### Biaxial strain in the (100) plane needed for a target density in AlFe2B2 (Cmmm)

At which biaxial strain in the (100) plane does the density of AlFe2B2 (Cmmm) reach 5.71 g/cm³, within 0.01 g/cm³? Calculations with SevenNet-l3i5 in SevenNet answer this. The data set covers -1, -0.5, 0, +0.5 and +1 % and no other settings.

At 0 %, the first run gives 5.76 g/cm³. The value so far is too high. Since stretching a crystal usually lowers its density, the next run uses +1 %. It gives 5.71 g/cm³. Result: +1 %, with 5.71 g/cm³. This meets the target. The search used two runs.